The question is this. At which pressure does the lattice parameter c of Nb2AlC (P6_3/mmc) reach 13.8661 Å, within 0.0100 Å? We answer it with calculations using PBE in VASP 6.6.1. Runs can only be made at 0, 3, 6 and 12 GPa.

A first calculation at 0 GPa gives 13.9337 Å. Here the result is too high. Since pressure usually shortens the lattice parameters, we can tell where to look rather than guess. The next run uses 6 GPa, and it yields 13.7941 Å.

The last two runs define a straight line. It meets the target at about 2.9 GPa, so we take the nearest setting, 3 GPa. The result is 13.8612 Å. We are now within the tolerance, and the search is complete.

The table below lists every run described above, in the order in which it was made.

| pressure (GPa) | c (Å) |
|---|---|
| 0 | 13.9337 |
| 6 | 13.7941 |
| 3 | 13.8612 |